Looking through films that contain cadmium for a given ionisation energy

This entry records a search among 13 films that contain cadmium for an ionisation energy of 5.57 eV, within 0.05 eV. I run PBE in VASP for one candidate at a time. The band gap of each candidate is known from earlier calculations:

```json
[
  {"candidate": "Cd5Te2Se3(100)", "crystal structure": "Imm2", "film": "4.5 Å", "band gap (eV)": 1.91},
  {"candidate": "Zn2CdTe3(11-20)", "crystal structure": "P3m1", "film": "8.9 Å", "band gap (eV)": 1.57},
  {"candidate": "Mg4CdO5(010)", "crystal structure": "Immm", "film": "6.6 Å", "band gap (eV)": 2.13},
  {"candidate": "Y2ZrCdO6(001)", "crystal structure": "P2_1/c", "film": "11.5 Å", "band gap (eV)": 2.05},
  {"candidate": "CsCdBr3(10-10)", "crystal structure": "P6_3/mmc", "film": "6.8 Å", "band gap (eV)": 3.20},
  {"candidate": "Cd4Te3Se(010)", "crystal structure": "Cm", "film": "6.9 Å", "band gap (eV)": 1.67},
  {"candidate": "MgZnCd2Te4(010)", "crystal structure": "Cm", "film": "11.5 Å", "band gap (eV)": 1.56},
  {"candidate": "CaCdAsCl(11-20)", "crystal structure": "P-6m2", "film": "4.7 Å", "band gap (eV)": 1.99},
  {"candidate": "Zn3Cd2TeS4(11-20)", "crystal structure": "R3m", "film": "4.1 Å", "band gap (eV)": 2.50},
  {"candidate": "MgCdSeS(11-20)", "crystal structure": "P3m1", "film": "8.4 Å", "band gap (eV)": 2.13},
  {"candidate": "ZnCd2Se3(100)", "crystal structure": "I-4m2", "film": "8.5 Å", "band gap (eV)": 1.42},
  {"candidate": "HfCdO3(001)", "crystal structure": "C2/m", "film": "7.1 Å", "band gap (eV)": 2.68},
  {"candidate": "CdSb(001)", "crystal structure": "Pbca", "film": "13.1 Å", "band gap (eV)": 0.44}
]
```

I rely on a trend seen in earlier results for films that contain cadmium: those with a larger band gap mostly have a higher ionisation energy.

I start with MgZnCd2Te4(010), which gives 5.38 eV.

That is too low, so I take a crystal with a larger band gap: Cd5Te2Se3(100), with 1.91 eV. It gives 5.61 eV.

I stopped here, since this crystal fits the target of 5.57 eV.